We searched for the thickness of a film with (001) faces at which the electron affinity of Na2Be2O3 (P2_1/c) equals 1.19 eV to within 0.01 eV. All runs used r2SCAN+D3(BJ) as implemented in the unnamed code. The accessible settings are restricted to 4.9, 7.4, 9.8 and 12.3 Å.

At 4.9 Å, the first calculation gave 1.32 eV. The search began at an extreme setting. That run gave a value above the target. All remaining candidates therefore lie on one side. The next run, at 9.8 Å, gives 1.19 eV. This lies within the tolerance of the target value. No further runs are needed.